The task is to find, among 12 films with (010) faces, one with an ionisation energy of 6.862 eV (within 0.100 eV). Candidates are calculated one by one using PBE in CP2K. Before the calculations, each structure was relaxed with PBEsol.

Earlier calculations give the band gap for each candidate:

```
candidate       crystal structure             film  band gap (eV)
NaBiS2(010)                  Fdd2           11.6 Å           0.87
Si5Ge(010)                   Imm2  5.8 Å, H-capped           1.63
Ge3Te2S(010)                   Cm            8.1 Å           0.81
Al3As2P(010)                   Cc           11.9 Å           1.03
Mg2CdO3(010)                 Immm            4.4 Å           1.80
Si3Ge2Sn(010)                Imm2  4.0 Å, H-capped           1.51
Ag2GeS3(010)               Cmc2_1            6.9 Å           1.30
Ga2AsN(010)                    Cm           10.7 Å           1.33
Li2TaNbO6(010)               Amm2            6.6 Å           4.01
GaIn4As4P(010)               Imm2            8.4 Å           0.81
SiO2(010)                  Pna2_1            7.0 Å           3.62
Mg2SnO4(010)                 Pbam           14.7 Å           2.93
```

For films with (010) faces, the band gap and the ionisation energy have mostly risen together in earlier results. So we pick candidates with that in mind.

Candidate one is NaBiS2(010), which gives 4.989 eV. The result is too low. We move to Mg2SnO4(010), whose band gap is larger at 2.93 eV, and get 6.833 eV. That matches 6.862 eV within the tolerance, so this is our crystal.